**Finding the biaxial strain in the (111) plane that gives ScRu (CsCl type) the wanted density**

At which biaxial strain in the (111) plane does ScRu (CsCl type) have a density of 7.81 g/cm³? We accept a deviation of 0.01 g/cm³. The calculations use LDA in SIESTA. The available settings are 0, +1, +2 and +3 %. No other values can be used.

The first run is at +3 %. It gives 7.60 g/cm³.

With +2 % we get 7.68 g/cm³. We chose this setting because the last value was too low and stretching a crystal usually lowers its density.

A linear estimate from the last two runs gives about +0.4 %. The nearest setting available is 0 %. There we get 7.82 g/cm³.

This is within the tolerance, so the search ends.